A prescribed birefringence for SiC (P6_3mc) and the biaxial strain in the (0001) plane required to reach it

The biaxial strain in the (0001) plane at which the birefringence of SiC (P6_3mc) attains 0.0540, to within 0.0050, is to be determined. For this purpose, calculations are carried out with PBE using VASP. The settings open to calculation are restricted to -3, -1.5, 0, +1.5 and +3 %.

At +3 %, the first run yields -0.0015. The first run was made at the outermost setting available, and the value it gave lies below the target. Only settings on one side therefore remain, and the next run is made at 0 %, which gives 0.0553. With this result the target of 0.0540 is reached within the tolerance, and the search is ended. Interpolated between the runs, the setting for exactly 0.0540 is about +0.07 %.